Finding a target minimum optical phonon frequency among crystals that contain manganese

Among 13 crystals that contain manganese, we seek one whose minimum optical phonon frequency is 65 cm⁻¹, to within 8 cm⁻¹. Runs in VASP with PBEsol give the minimum optical phonon frequency candidate by candidate.

The bulk modulus of each candidate is known from earlier calculations and appears below.

```
candidate             bulk modulus (GPa)
MnCoS (half-Heusler)               161.7
MnCo3 (Cu3Au type)                 185.7
Mn2CoNi (P4/mmm)                   184.0
MnInBr3 (R3m)                       27.9
MnAlFe2 (Heusler)                  226.6
MgMnTeSe (Pmm2)                     45.5
MnCo2Ge (Heusler)                  226.0
MgMn3Te4 (P-43m)                    42.3
MnNi3 (Cu3Au type)                 202.8
Mn2ZnAl (P4/mmm)                   133.0
MnCoIrSi (F-43m)                   254.8
Mn3Si (Cu3Au type)                 234.8
Mn3Ge (Cu3Au type)                 216.8
```

Earlier results for crystals that contain manganese show a trend: the bulk moduli and minimum optical phonon frequencies mostly rise together. This trend steers the choice of the next candidate.

1. We start with Mn2ZnAl. Its minimum optical phonon frequency comes out as 177 cm⁻¹.
2. The result exceeds the target. We move to a lower bulk modulus and pick MnInBr3 (27.9 GPa), which gives 19 cm⁻¹.
3. A linear estimate points to a bulk modulus of roughly 58.5 GPa. The closest remaining candidate is MgMnTeSe, with 45.5 GPa. It yields 53 cm⁻¹.

No candidate is left to try in the range that matters. The rule guiding the search, together with the results so far, puts the bulk modulus of the wanted crystal between 45.5 GPa and 133.0 GPa. The closest value so far is 53 cm⁻¹, for MgMnTeSe. The search ends here.